This page records a search for the biaxial strain in the (110) plane at which the mean nearest-neighbour distance of KTaO3 (cubic perovskite) comes to 2.1319 Å, with a tolerance of 0.0020 Å. All runs use PBEsol in GPAW. Any answer must be taken from the settings that can actually be run, which are -2, -1, 0, +1 and +2 %.

At 0 %, the first value obtained is 2.1608 Å.

The value so far is too high. Since stretching a crystal usually moves its atoms apart, the next run moves to -2 %, which gives 2.1311 Å. This meets the target of 2.1319 Å within the tolerance, so no further runs are needed.